The shear strain between [010] and [001] at which NaLaZr2O6 (Imm2) has a minimum direct gap of 3.631 eV (tolerance 0.006 eV) is determined from a series of revPBE calculations with SIESTA 5.4.2. Structures: relaxed with PBE prior to the calculations reported here. Calculations are available only at 0, +1.8, +3.6 and +5.4 %.

The search begins at 0 % with a result of 3.759 eV. Run 1 was placed at a boundary setting and returned a value above the target. All remaining candidates lie on one side of it. The next run, at +3.6 %, returned 3.719 eV. A further step in the same direction, to +5.4 %, gives 3.633 eV. This meets the target within the tolerance. No further runs were made.

Complete list of runs, in order of execution:

```
strain (%)  minimum direct gap (eV)
0                             3.759
3.6                           3.719
5.4                           3.633
```